Among 13 crystals that contain cadmium, the one with an elastic constant C12 of 104 GPa, within 3 GPa, is sought. The elastic constant C12 is calculated for one candidate at a time with r2SCAN in the unnamed plane-wave code. Earlier calculations provide the volume per atom of every candidate, as summarised in the table below.

| candidate | structure | volume per atom (Å³) |
|---|---|---|
| La2MnCdO6 | R-3 | 12.9 |
| CdTe | rock salt | 28.1 |
| CdO | P6_3mc | 16.3 |
| CdSnAs2 | I-42d | 28.4 |
| CdS | wurtzite | 25.4 |
| MgCd3Se2S2 | P3m1 | 26.4 |
| K4CdAs2 | R-3m | 38.4 |
| CdSe | wurtzite | 28.9 |
| CdS | rock salt | 20.3 |
| CdO | rock salt | 13.0 |
| CdAs2 | I4_122 | 25.4 |
| CdO | P4_2/mnm | 17.0 |
| AlCd2Cu5 | I4/mmm | 13.9 |

Candidates were chosen with reference to earlier results for crystals that contain cadmium, which show that a larger volume per atom mostly goes with a lower elastic constant C12.

For CdS (rock salt), the first candidate, the elastic constant C12 is calculated to be 55 GPa.

Since the value is too low, the search moves to a smaller volume per atom. For La2MnCdO6, with 12.9 Å³, 127 GPa is obtained.

A straight line through the last two results places the target at a volume per atom of about 15.3 Å³. Of the remaining candidates, CdO (P6_3mc) (16.3 Å³) comes closest and gives 106 GPa.

This is within the tolerance of the target, 104 GPa, and this crystal is therefore identified as the one sought. The search ended after three runs.